We have 16 crystals that contain cobalt and want the one whose density is 4.038 g/cm³, give or take 0.400 g/cm³. Each candidate is calculated separately with PBEsol in the unnamed plane-wave code.

The mean atomic mass of each candidate, known in advance, is listed here.

\begin{tabular}{lrr}
\hline
candidate & structure & mean atomic mass (u) \\
\hline
CoPt3Si2Ge2 & Pm & 105.7 \\
Co2NiSi6 & P-3m1 & 38.3 \\
Mn2CoIrGe2 & P-6m2 & 84.4 \\
Fe7Co & Immm & 56.2 \\
FeCo3B4 & Pm & 34.5 \\
Al3Co2Ag & P4/mmm & 51.1 \\
Al4CoPd4 & Cm & 65.8 \\
Co3Ag3Sb2 & P4mm & 93.0 \\
Y2CrCoO6 & P-6m2 & 38.5 \\
CoCuGe2 & Pmn2\_1 & 66.9 \\
FeCoPt2 & Cmmm & 126.2 \\
CoNi3Ge4 & R3 & 65.7 \\
MnCoC2O6 & R-3 & 23.4 \\
Mn2CoRuGe2 & P-6m2 & 69.2 \\
FeCoNiSi6 & Imm2 & 38.0 \\
CoW2B2 & Immm & 89.6 \\
\hline
\end{tabular}

A rule of thumb from earlier work on crystals that contain cobalt: where the mean atomic mass is higher, the density is mostly higher. This guides the choice here.

I started with CoPt3Si2Ge2, which gives 12.033 g/cm³.

Too high. A lower mean atomic mass should help, so FeCoNiSi6 is next, with a mean atomic mass of 38.0 u, and it gives 4.989 g/cm³.

Drawing a straight line through the last two points, the target sits near a mean atomic mass of 28.9 u. The closest remaining crystal is MnCoC2O6, at 23.4 u, which gives 4.097 g/cm³.

So this crystal is the one, found after three runs.